## Finding the biaxial strain in the (0001) plane that gives GaInN2 (P3m1) a chosen longitudinal speed of sound

Using PBEsol in Quantum ESPRESSO, we search for the biaxial strain in the (0001) plane at which the longitudinal speed of sound of GaInN2 (P3m1) equals 5.954 km/s, give or take 0.010 km/s. Since calculations could be done at -1.2, 0, +1.2 and +2.4 % only, the question must be answered among these values.

At +1.2 %, the starting point, the result is 6.061 km/s.

The result lies above the target, and the direction is not yet known, so we add a run at +2.4 %. It gives 5.955 km/s. Since this is within the tolerance of the target value, the search is complete after two runs.